# Finding the pressure that gives BaMgSe2 (R-3m) a chosen maximum zone-centre phonon frequency without LO shift

What pressure gives BaMgSe2 (R-3m) a maximum zone-centre phonon frequency without LO shift of 237.5 cm⁻¹, within 1.0 cm⁻¹? MACE-MPA-0 calculations in MACE 0.3.16 provide the answer. Calculations are available only at 0, 2, 4 and 6 GPa.

The search starts at 0 GPa, which gives 230.7 cm⁻¹. Too low at the end of the range: the first run leaves only one side to search. Running 2 GPa next gives 237.9 cm⁻¹. That is close enough to 237.5 cm⁻¹. The search needed two runs in all. By interpolation, the value 237.5 cm⁻¹ itself lies at about 1.89 GPa.